Here I look among 10 crystals of space group P-4m2 that contain nitrogen for one with an elastic constant C13 of 62.2 GPa within 3.0 GPa, calculating each candidate in turn with LDA in SIESTA 5.4.2.

I start from the formation energies found in earlier calculations, listed here for each candidate.

```
candidate  formation energy (eV/atom)
B2PN                           −0.624
Pd2NCl                         −0.167
YGaN2                          −1.290
LiAgGeN2                       −0.104
Pt2NCl                         −0.013
Ni2NCl                         −0.231
GaInN2                         −0.614
LiAgSnN2                        0.015
LiAgPbN2                        0.344
B2AsN                          −0.237
```

Among crystals of space group P-4m2 that contain nitrogen, a higher formation energy has mostly gone with a lower elastic constant C13 in earlier results, and this guides my choice. The first candidate is Ni2NCl. Its elastic constant C13 is 124.3 GPa. The value is too high, so the next candidate is LiAgPbN2, with a higher formation energy of 0.344 eV/atom. It yields 61.6 GPa. That matches the target of 62.2 GPa within the tolerance, so I stop here.